This study searches 14 crystals of space group Pmm2 for a minimum optical phonon frequency of 116 cm⁻¹ within 4 cm⁻¹. Each candidate is evaluated in turn with PET-OMat-S as implemented in UPET. Previously computed values of the bulk modulus are collected for all candidates in the following table.

```
candidate,bulk modulus (GPa)
Al4NiCu2Pt,141.2
Ni6PdPt,197.2
Fe2CoNi3Pt2,130.2
Zn3Ag3Ge2,74.5
CoCuRu2,202.4
Si3Sn4C,61.9
VNi2Si,194.6
Li3Al2Pd3,90.8
MnFe2Ni4Pt,154.8
In3Cu2Au2Sn,68.5
Nb3MoN4,328.6
TiAlAg6,96.6
Pd2PtRuSi8,137.3
Y2Zn4CoPb4,57.8
```

Earlier results for crystals of space group Pmm2 indicate that those with a higher bulk modulus mostly also have a higher minimum optical phonon frequency, and this trend guides the choice of candidates.

The search starts with Si3Sn4C, yielding 38 cm⁻¹. The result is below the target, so Ni6PdPt, with a higher bulk modulus of 197.2 GPa, is calculated next and gives 100 cm⁻¹. A straight line through the last two results places the target at a bulk modulus of about 232.1 GPa. Of the remaining candidates, CoCuRu2 (202.4 GPa) comes closest and gives 116 cm⁻¹. This crystal thus satisfies the target, and the search ends after three runs in total.